We search among 13 crystals that contain magnesium for a crystal with a maximum zone-centre phonon frequency without LO shift of 254 cm⁻¹, within 10 cm⁻¹. We calculate the maximum zone-centre phonon frequency without LO shift for one candidate at a time with PBEsol in the unnamed code.

The following table collects the volume per atom of each candidate as obtained in earlier calculations.

```
candidate,volume per atom (Å³)
Mg2ZnCdO4 (Pm),12.83
Mg2SnSe3 (Immm),22.62
Mg2Zn2CdSe5 (I-4m2),24.95
MgAuSn (P6_3mc),21.95
Mg3Sn2S2 (R-3m),22.14
MgHgTe2 (I-42d),33.90
MgHg4Se5 (I-4m2),28.28
MgZn3O4 (Cm),11.80
MgCd5Se3S3 (P3m1),26.01
MgCdPb2N4 (I-4),15.93
MgAg2SnTe4 (I-42m),32.69
Sr2MgB2O6 (C2/m),11.19
MgGeS3 (R-3),18.82
```

The choice of candidates follows a trend seen in earlier results for crystals that contain magnesium. In these, a larger volume per atom usually comes with a lower maximum zone-centre phonon frequency without LO shift. We start with MgHg4Se5 and obtain a maximum zone-centre phonon frequency without LO shift of 280 cm⁻¹. The value exceeds the target. We therefore choose MgAg2SnTe4, whose volume per atom is larger at 32.69 Å³, and obtain 246 cm⁻¹. With this result inside the tolerance, the search identifies this crystal and concludes after two runs.